This search concerns SnSe (Pnma). We want the biaxial strain in the (100) plane at which its mean nearest-neighbour distance is 2.7762 Å, within 0.0003 Å. All runs use rev-vdW-DF2 in VASP. You can run the calculation at -2.4, -1.2, 0, +1.2 and +2.4 %, but at no other setting.

The first run is at 0 %. It gives 2.7768 Å.

This is too high. One run does not show which way to go. So we make a second run at -1.2 %. It gives 2.7799 Å.

Wrong direction. We go to the other side, to +1.2 %, and get 2.7752 Å.

Settings 0 % and +1.2 % sit next to each other. The target 2.7762 Å falls between their results. Neither is close enough. The nearer one is 0 %, with 2.7768 Å. Drawing a line between them, we reach the target at about +0.5 %.

For reference, the table below lists the runs in the order in which they were carried out.

```
strain (%),mean nearest-neighbour distance (Å)
0,2.7768
-1.2,2.7799
1.2,2.7752
```